At which share of Br replaced by Se does the gap between filled and empty levels of BeBr2 (Ibam) reach 0.316 eV, within 0.200 eV? I answer this question with calculations using PBEsol+D3 in GPAW. The crystal structures used here had previously been relaxed with r2SCAN+D3(BJ). The available data are limited to the settings 0, 5, 12.5 and 25 %.

At 12.5 %, the starting point, the result is 0.777 eV.

The value is above the target, and a single run does not show which way to go. A second calculation at 0 % gives 5.162 eV.

The direction was wrong. On the other side, at 25 %, I find 0.365 eV.

This lies within the tolerance of the target, so I end the search here, after three runs.